Screening films that contain tellurium for a target electron affinity

Which of 13 films that contain tellurium has an electron affinity of 2.4 eV, within 0.1 eV? We calculate the electron affinity with LAK in VASP 6.6.1, one candidate at a time. The atomic positions and cell shapes had already been relaxed with r2SCAN, not with the method used for these calculations. The band gap of each candidate is known from earlier calculations and is listed in the table below.

```
candidate        crystal structure                     film  band gap (eV)
Ge6TeSe5(010)                   Cm                    5.9 Å            1.1
Pb3TeSe2(001)                 Immm                   13.2 Å            1.3
Cd3Te2Se(010)                 Imm2                    6.7 Å            1.9
Cd2TeS(11-20)                  R3m                    8.7 Å            1.9
SrSnTe2(001)                     –  13 Å, Sn at the surface            0.9
Ge2BiSbTe5(010)                 Cm                   12.1 Å            0.7
HgCdTe2(11-20)                P3m1                    6.9 Å            1.7
Sn2TeSe(11-20)                R-3m                    4.3 Å            1.2
InBiTe2(11-20)                R-3m                    9.0 Å            0.4
SrTe(001)                        –  13 Å, Sr at the surface            2.4
SrCaTe2(110)                P4/mmm                    9.7 Å            2.4
Hg5TeSe4(100)                I-4m2                    8.8 Å            0.8
SnPbTeSe(100)               P4/nmm                    8.8 Å            0.8
```

We can use a trend from earlier results for films that contain tellurium: those with a larger band gap mostly show a smaller electron affinity.

First, Ge2BiSbTe5(010) is calculated, with a result of 3.9 eV. The result is too high. Going to a larger band gap leads us to SrTe(001) (band gap 2.4 eV), with a result of 2.4 eV. This crystal therefore meets the target of 2.4 eV, and the search is complete.